We run GPAW with PBEsol at several values of the pressure until the mean nearest-neighbour distance of AlAs (zinc blende) lies within 0.002 Å of 2.446 Å. We restrict the calculations to the settings 0, 1, 2 and 3 GPa, since the setup admits no others.

Starting at 0 GPa, we find 2.462 Å. So far the value is too high. We know that pressure usually brings the atoms closer together. The next run therefore uses 2 GPa and returns 2.440 Å. The last two runs define a line that meets the target at roughly 1.5 GPa. We take the nearest setting, 1 GPa, and get 2.451 Å. The target of 2.446 Å lies between the results for the neighbouring settings 1 GPa and 2 GPa, but neither result falls within the tolerance. The closest is 1 GPa with 2.451 Å. A straight line between the two results reaches the target at about 1.5 GPa.